The question was which of these 16 crystals that contain nitrogen reaches a density of 6.93 g/cm³, give or take 0.30 g/cm³. I worked through them one by one with r2SCAN in VASP 6.6.1. Here are the candidates with their mean atomic mass, which I had beforehand:

```
candidate,structure,mean atomic mass (u)
Hf5InN6,C2/m,90.94
TiMo3N2,Imm2,60.62
Zr4CN3,R-3m,52.37
ZrNb2MoN4,P3m1,53.63
ZrHfN2O,I4mm,62.75
HfNb7C2N6,Pmm2,58.56
HfTaNbN3,Amm2,82.39
HfTiN2,R3m,63.59
Pb3SbN,Pm-3m,151.47
Ti2VCN2,I4mm,31.12
Al3Ga3In2N8,Pm,39.49
Al3RhN,Pm-3m,39.57
Si2GeSnN4,I-4,37.94
ZrTi6C2N5,Cm,33.75
Ga4Sb3N,P-43m,82.27
Si3Sn3N8,R3,39.46
```

Among crystals that contain nitrogen, a higher mean atomic mass has mostly gone with a higher density in earlier results. I let that steer which candidate to try.

First up was Al3Ga3In2N8, at 5.45 g/cm³.

Too low. Next I took HfNb7C2N6, whose mean atomic mass is higher (58.56 u), and got 8.85 g/cm³.

A linear estimate from the two latest results gives a mean atomic mass near 47.79 u. I picked Zr4CN3, whose mean atomic mass of 52.37 u is closest, and found 7.05 g/cm³.

So this is the crystal I was looking for, and I stopped after three runs.